Finding the strain along [1-100] under uniaxial stress that gives Zn5Se2S3 (R3m) a set transverse strain

For Zn5Se2S3 (R3m), the strain along [1-100] under uniaxial stress that gives a transverse strain of -0.53 %, within 0.06 %, is sought with PET-MAD-S 1.6 calculations in UPET. Only the settings -2, -1, +1 and +2 % are available for runs.

Run one: +1 %, with -0.28 %. The current value is too high. As a crystal that is stretched in one direction usually shrinks across it, the search steps to +2 % and obtains -0.55 %. That is close enough to -0.53 %, within tolerance, so no further run is made.